This search aimed to find the biaxial strain in the (0001) plane that brings the Fermi velocity of CoCuPt (P3m1) to 3.53 ×10⁵ m/s, within 0.04 ×10⁵ m/s. All runs used PBE in Quantum ESPRESSO 7.5. Calculations could be set up at 0, +1.5, +3 and +4.5 % and at no other settings.

The first run, at +4.5 %, gave 3.05 ×10⁵ m/s. After the first run at the end of the range gave too low a value, the only settings left were on one side of it. We ran +1.5 % next. The result was 3.43 ×10⁵ m/s. Still short of the target, though moving the right way. We went on to 0 %, which gave 3.61 ×10⁵ m/s. No setting met the target. 0 % and +1.5 % are neighbours among the available settings and their results bracket 3.53 ×10⁵ m/s, but neither was within the tolerance. The closest was 0 %, with 3.61 ×10⁵ m/s. A straight line between the two results reaches the target at about +0.7 %.